Among 13 crystals that contain tungsten, one with a degree of spin polarisation near the Fermi level of 53 % is sought, within 3 %. The degree of spin polarisation near the Fermi level comes from r2SCAN runs in VASP, one candidate after the other.

The mean atomic mass of each candidate is already known:

```
candidate          mean atomic mass (u)
Mn2AlW (Heusler)                   80.2
TiAl3Co3W (R-3m)                   61.2
Co7W (Fm-3m)                       74.5
Sr2CoWO6 (Fm-3m)                   51.4
Sr2FeWSe6 (Fm-3m)                  88.9
Ca2CoWO6 (Fm-3m)                   41.9
Ba2WMoO6 (Fm-3m)                   65.0
CoPdPtW (Pmmm)                    136.1
CoW (CsCl type)                   121.4
AlFe2W (Heusler)                   80.6
Al2FeCo4W (R-3m)                   66.2
CoWPb2O6 (Fm-3m)                   75.3
TaFe2W (Heusler)                  119.1
```

In earlier results for crystals that contain tungsten, mean atomic mass and degree of spin polarisation near the Fermi level mostly move in opposite directions. A candidate with a higher mean atomic mass is therefore expected to have a lower degree of spin polarisation near the Fermi level.

For CoWPb2O6, the first candidate, the degree of spin polarisation near the Fermi level comes out as 100 %. The result exceeds the target, so a crystal with a higher mean atomic mass follows. CoW, with 121.4 u, gives 15 %. That is too low, so the next candidate has a lower mean atomic mass: Sr2FeWSe6, at 88.9 u. It gives 64 %. That is too high, so the next candidate has a higher mean atomic mass: TaFe2W, at 119.1 u. It gives 55 %. A match. Search finished after four runs.